## Screening crystals that contain barium for a given bulk modulus

Using PBE in the unnamed code, we calculate the bulk modulus of 16 crystals that contain barium one by one until a value of 59 GPa, within 6 GPa, is found.

The formation energy of each candidate is known from earlier calculations and is listed below.

| candidate | formation energy (eV/atom) |
|---|---|
| BaSr2Ti3O9 (P-3m1) | −3.12 |
| BaCa4Si3 (P4/mmm) | −0.39 |
| BaCaGa4P4 (P-3m1) | −0.66 |
| BaMnBiP (I4/mmm) | −0.64 |
| Ba2Hf2S5O (I4/mmm) | −2.06 |
| BaSrSi4 (C222_1) | −0.37 |
| BaSrGa4 (Pmmm) | −0.49 |
| BaSrCd4Sb4 (P2/m) | −0.54 |
| Ba2TiPbO6 (P4/mmm) | −2.34 |
| BaCa3Zn2N4 (Amm2) | −0.54 |
| BaNb2PbO6 (P4/mmm) | −2.41 |
| BaCa5 (C2/m) | 0.02 |
| Ba2TaAlO6 (Fm-3m) | −2.99 |
| Ba3ZrSn2O9 (P-3m1) | −2.56 |
| Ba3EuO4 (Pm-3m) | −2.52 |
| Ba2MnHgS4 (P4/mmm) | −1.22 |

For crystals that contain barium, earlier results indicate that the bulk modulus is mostly lower where the formation energy is higher. This trend guides the search.

We start with BaSrGa4, which gives 39 GPa. This is below the target, so a crystal with a lower formation energy is next: BaCaGa4P4, with −0.66 eV/atom. It gives 59 GPa. This matches the target of 59 GPa, so the search ends with this crystal.